Here the volume per atom of TaNb5N6 (Cm) should come out at 11.151 Å³, within 0.030 Å³. The unknown is the biaxial strain in the (001) plane. We search for it with PBE runs in Quantum ESPRESSO. Bear in mind that the runs are limited to -1.5, 0, +1.5 and +3 %.

We start at 0 %. The result is 10.717 Å³. The current value is too low. It is known that stretching a crystal usually gives it more volume. This points towards +3 %, which gives 11.163 Å³. That lies within the tolerance. The search is complete after two runs.